To find a crystal among 15 oxygen-doped crystals that contain nitrogen whose change in volume per atom equals -0.695 % within 0.060 %, we calculated the change in volume per atom candidate by candidate using MACE-MPA-0 in MACE.

The candidates and their distance to the site's neighbours, taken from earlier calculations, are summarised in the following table.

<table>
<tr><th>candidate</th><th>crystal structure</th><th>defect</th><th>mean distance to neighbours (Å)</th></tr>
<tr><td>Zr2HfNbN4</td><td>P-6m2</td><td>O-doped, cell of 32 atoms</td><td>2.309</td></tr>
<tr><td>HfTiCN</td><td>P4mm</td><td>O-doped, cell of 32 atoms</td><td>2.263</td></tr>
<tr><td>Si2GeN4</td><td>Cc</td><td>O-doped, cell of 28 atoms</td><td>1.882</td></tr>
<tr><td>ZrNbN2</td><td>P-6m2</td><td>O-doped, cell of 36 atoms</td><td>2.301</td></tr>
<tr><td>AlGa3P2N2</td><td>Cm</td><td>O-doped, cell of 32 atoms</td><td>2.126</td></tr>
<tr><td>Sc3Ga2InN6</td><td>Cm</td><td>O-doped, cell of 24 atoms</td><td>2.285</td></tr>
<tr><td>YSc2N3</td><td>C2/m</td><td>O-doped, cell of 24 atoms</td><td>2.383</td></tr>
<tr><td>CuCSN</td><td>P6_3mc</td><td>O-doped, cell of 32 atoms</td><td>1.182</td></tr>
<tr><td>Si5GeN8</td><td>Cc</td><td>O-doped, cell of 28 atoms</td><td>1.841</td></tr>
<tr><td>Al2GaInN4</td><td>P-42m</td><td>O-doped, cell of 32 atoms</td><td>2.084</td></tr>
<tr><td>Y2Sc2AlN5</td><td>R3m</td><td>O-doped, cell of 30 atoms</td><td>2.406</td></tr>
<tr><td>Sc2GaIn2N5</td><td>R3m</td><td>O-doped, cell of 40 atoms</td><td>2.345</td></tr>
<tr><td>YN</td><td>rock salt</td><td>O-doped, cell of 32 atoms</td><td>2.494</td></tr>
<tr><td>Ti4CN</td><td>I-4m2</td><td>O-doped, cell of 30 atoms</td><td>2.110</td></tr>
<tr><td>YAl3In2N6</td><td>P3m1</td><td>O-doped, cell of 48 atoms</td><td>2.294</td></tr>
</table>

For oxygen-doped crystals that contain nitrogen, a larger distance to the site's neighbours has mostly been found alongside a smaller change in volume per atom in earlier results, which informed the order in which candidates were examined.

For the first candidate, O-doped AlGa3P2N2, we obtain a change in volume per atom of 0.222 %.

This is above the target, so we turned to a crystal with a larger distance to the site's neighbours, namely O-doped Y2Sc2AlN5 (2.406 Å), which gives -0.664 %.

Its value matches the target of -0.695 % within the tolerance, so this is the crystal that was sought.